Adjusting biaxial strain in the (001) plane to reach a target band gap in MgZn3S4 (Pmm2)

This section reports on a search for the biaxial strain in the (001) plane at which MgZn3S4 (Pmm2) attains a band gap of 2.240 eV, with a tolerance of 0.010 eV. All runs use LDA in SIESTA 5.4.2. It should be noted that results can be obtained only at 0, +1, +2 and +3 %.

The initial run was made at 0 % and produced 2.496 eV. The first run used the setting at one end of the range, and its value came out too high. That leaves only the settings on one side, so +1 % is tried next. It gives 2.417 eV.

On a straight-line estimate through the last two results, the target lies at about +3.2 %. The next run was therefore made at +3 %, the nearest possible setting, and gave 2.246 eV. The result is within the tolerance, so no further runs are required.